At which share of S replaced by Se does the work function of NbS2 (single layer) reach 6.107 eV, within 0.030 eV? This was determined by PBEsol calculations in GPAW. Results can be obtained at 0, 37.5, 62.5, 75 and 100 %, but not at intermediate or further settings.

A first calculation at 37.5 % gives a value of 5.883 eV. As the value falls short of the target and the direction is not yet known, the next run is placed at 62.5 %. It gives 5.749 eV.

The previous step increased the distance from the target. A run on the other side, at 0 %, gives 6.106 eV. This result is close enough to the target, within the stated tolerance, and the search ends at this point.